Crystals of space group Amm2: looking for a chosen band gap

Among 9 crystals of space group Amm2 I want to find one with a band gap of 2.72 eV, within 0.10 eV. The band gap is computed with PBE0@PBE in GPAW 26.7.0 for one candidate after another. For the structures I relied on a prior relaxation with PBEsol, a separate method from the one behind these numbers. I already know the mean atomic mass of all candidates. Here it is:

```
candidate,mean atomic mass (u)
CaZr3Pb2O9,58.14
GaInB2N4,32.77
Ca2ZrGeO6,34.00
K2TaNbO6,44.80
ZnCdS2O8,30.83
CaCdS2O8,28.72
BaSiO3,42.68
Zr3HfSe8,90.33
Hf2InTlO6,77.22
```

Earlier results for crystals of space group Amm2 show that those with a higher mean atomic mass mostly have a smaller band gap. I use this to guide my choice. Starting with CaZr3Pb2O9, I get 5.14 eV. The result is too high. The next candidate should have a higher mean atomic mass, so I take Zr3HfSe8, with 90.33 u, and obtain 1.71 eV. A straight line through the last two results puts the target at a mean atomic mass of about 80.85 u. Of the crystals left, Hf2InTlO6 comes nearest, at 77.22 u, and it gives 4.52 eV. So the search finds nothing. My results, read together with the rule behind the search, put the wanted mean atomic mass between 77.22 u and 90.33 u, yet I have no untried candidate in that range. For reference, the closest value was the one for Zr3HfSe8, 1.71 eV.